Using PET-OMat-S in UPET, we look for the share of Ga replaced by Al at which the density of Ga6Sb3As2P (Pm) comes to 5.08 g/cm³, with a tolerance of 0.07 g/cm³. Only the settings 0, 16.7, 66.7, 83.3 and 100 % are open to us for calculations.

The first run, at 66.7 %, gives 4.19 g/cm³.
The value lies below the target. Since a single run does not tell us the direction, we try 0 % next and obtain 5.09 g/cm³.
This meets the target of 5.08 g/cm³ within the tolerance, and the search finishes after two runs.
By interpolation between the runs, the value of exactly 5.08 g/cm³ corresponds to about 0.7 %.